The volume per atom of Ta2Co9W (R3m) is calculated at several values of strain along [0001] under uniaxial stress with PBEsol in VASP 6.6.1, until it reaches 11.44 Å³ to within 0.01 Å³. Runs can be carried out at -0.75, 0, +0.75 and +1.5 %, and nowhere in between.

The search begins at +1.5 %, which gives 11.48 Å³. At this stage the result is too high. It is known that stretching a crystal usually gives it more volume, so the search moved to 0 %, which gave 11.39 Å³. A linear estimate from the last two runs puts the target at roughly +0.83 %. The closest setting available is +0.75 %, and it gives 11.43 Å³. The result is within the tolerance, and no further runs are needed.